This section searches 10 crystals that contain hydrogen for a band gap of 3.01 eV within 0.20 eV. Each candidate is calculated in turn with r2SCAN in VASP. We use crystal structures that were relaxed beforehand with PBE.

Each candidate comes with a known mean atomic mass, collected in the table below.

```
candidate            mean atomic mass (u)
Rb2Sn2H5Br (P4/mmm)                 49.33
CsLiH4SO5 (Cm)                      21.33
LiTiPbH6 (F-43m)                    29.78
KBH4 (F-43m)                         8.99
Cd5Ge3H (I4/mcm)                    86.77
Sr2H3I (P-3m1)                      50.86
MnH4BrClO2 (Cm)                     22.92
ZrFeH2 (Cmmm)                       37.27
GaHO2 (P2_13)                       25.68
PrH3O3 (P6_3/m)                     27.42
```

Earlier results establish a rule that holds for crystals that contain hydrogen: as the mean atomic mass rises, the band gap mostly falls. This rule steers the search.

For the first candidate, Sr2H3I, the calculation yields 2.61 eV. We continue with Rb2Sn2H5Br, whose mean atomic mass is lower at 49.33 u, because the last result is too low. This yields 0.00 eV. For Rb2Sn2H5Br, the result departs from the target despite the rule of thumb. The mean atomic mass alone does not determine the outcome. We continue with CsLiH4SO5, whose mean atomic mass is lower at 21.33 u, because the last result is too low. This yields 4.95 eV. The last two results, joined by a straight line, point to a mean atomic mass of about 32.30 u. Among the candidates left, LiTiPbH6 with 29.78 u is nearest, and its result is 0.00 eV. A straight line through the last two results puts the target at a mean atomic mass of about 24.64 u. Of the remaining candidates, GaHO2 comes closest, with 25.68 u, and gives 2.98 eV. This crystal meets the target of 3.01 eV, and the search stops.